Using VASP and PBEsol, the band gap of 14 crystals of 5 elements is calculated candidate by candidate until one reaches 1.578 eV within 0.100 eV.

Earlier calculations give the following values of formation energy for the candidates.

```
candidate,formation energy (eV/atom)
Zr2Hf2TeSe3S4 (P1),-1.00
MgSc2ZnAl2O8 (Imm2),-3.01
AlGaIn2S5O (Cm),-0.86
Cu2HgPbSeS3 (Cc),-0.22
HfTiTa4Nb4C10 (P2/m),-0.73
TiNbAl2W2C2 (P3m1),-0.43
Cs2NaLaBr4Cl2 (I4/mmm),-2.05
ZrSiGeSnO8 (Pm),-2.36
AlIn3B2Sb3P3 (P31m),0.03
Y2Sc2AlInSb6 (P2/m),-0.58
Pt3SnTe2Se3S3 (Pm),-0.35
CsPbIBrCl (Pmmm),-1.36
AlGa3Te2Se2S2 (P1),-0.58
K3Ba2NaSn2O8 (P1),-1.84
```

Here we rely on earlier results for crystals of 5 elements, in which a higher formation energy mostly goes together with a smaller band gap.

We begin with Zr2Hf2TeSe3S4 and obtain 1.289 eV. As the value falls short of the target, the next candidate should have a lower formation energy. This is CsPbIBrCl, at -1.36 eV/atom, which gives 1.278 eV. Against the rule of thumb, the result for CsPbIBrCl moved away from the target, so formation energy is not all that counts. The search continues. To bring the value up, the next candidate has a lower formation energy: K3Ba2NaSn2O8 (-1.84 eV/atom). It returns 1.559 eV. This is the crystal we were looking for, so the search ends.